The aim is to find, among 14 crystals that contain titanium, a crystal with an electronic permittivity of 6.12, to within 0.10. Each candidate is calculated in turn with PBEsol in VASP 6.6.1.

Known band gaps from earlier calculations, one per candidate:

| candidate | band gap (eV) |
|---|---|
| HfTiO4 (P2_12_12) | 2.718 |
| SrTiO3 (Amm2) | 1.879 |
| CsTiTlF6 (P3m1) | 4.105 |
| RbLaTiO4 (I4mm) | 2.497 |
| Ca2HfTiO6 (P4/mmm) | 1.664 |
| Mg2HfTiO6 (P4mm) | 2.672 |
| NaTi2BiO6 (C2/m) | 2.728 |
| ZrTiGe2O6 (P4mm) | 1.490 |
| Ca2TiSnO6 (Fm-3m) | 3.203 |
| Sc2Ti2O7 (C2/m) | 3.652 |
| TiSi3O8 (P-4) | 4.434 |
| HfTiO4 (Pmc2_1) | 2.752 |
| CaTiF6 (Fm-3m) | 4.822 |
| Ba2TiO4 (I4/mmm) | 1.770 |

Within crystals that contain titanium, earlier results link a larger band gap to a lower electronic permittivity in most cases. I let this steer the search. The search begins with CaTiF6, with an electronic permittivity of 2.15. The result is below the target. Next is Ba2TiO4, whose band gap is smaller at 1.770 eV. It gives 5.27. Too low. I pick ZrTiGe2O6, with a smaller band gap of 1.490 eV, and get 6.18. The result is close enough to 6.12. I take this crystal as the answer.